### Finding the pressure that gives Zn5Se2S3 (R3m) a target density

Here we search for the pressure that brings the density of Zn5Se2S3 (R3m) to 4.81 g/cm³ within 0.01 g/cm³, using r2SCAN+D3(BJ)-ATM in the unnamed code. Keep in mind that runs are possible only at 0, 1, 2 and 3 GPa.

Our first calculation is at 0 GPa. It gives 4.69 g/cm³.

The value so far is too low. Since pressure raises the density, the next run uses 2 GPa, which gives 4.81 g/cm³. This is close enough to 4.81 g/cm³, so the search is complete after two runs.